Locating a wanted minimum direct gap among crystals that contain aluminium

I ask which of 12 crystals that contain aluminium has a minimum direct gap of 1.84 eV, within 0.10 eV, and calculate the minimum direct gap for one candidate at a time with PBE+D3(BJ) in Quantum ESPRESSO. The structures used here had been relaxed beforehand with PBEsol, not with the method of the calculations themselves. The mean atomic mass of each candidate is already known and is listed below.

| candidate | mean atomic mass (u) |
|---|---|
| AlGaSbAs (R3m) | 73.3 |
| GaAlAs2 (P3m1) | 61.6 |
| AlInP2 (R3m) | 50.9 |
| AlInAsP (Pmn2_1) | 61.9 |
| Al3InO6 (R3) | 29.2 |
| GaAlP2 (P3m1) | 39.7 |
| Al2SnO5 (Cmcm) | 31.6 |
| Al2InSb2As (I-4m2) | 81.2 |
| Al5As4P (I-4) | 46.6 |
| Al4As3P (Pmm2) | 45.5 |
| AlGaIn2O6 (Cm) | 42.2 |
| Al4GaAs5 (R3m) | 55.2 |

Among crystals that contain aluminium, a higher mean atomic mass has mostly gone with a smaller minimum direct gap in earlier results. I let this guide which candidate to try.

The first candidate is AlInP2, and its minimum direct gap comes out as 1.63 eV. Too low. I therefore pick Al5As4P, whose mean atomic mass is lower at 46.6 u, and obtain 1.89 eV. This crystal fits 1.84 eV, and it ends the search after two runs.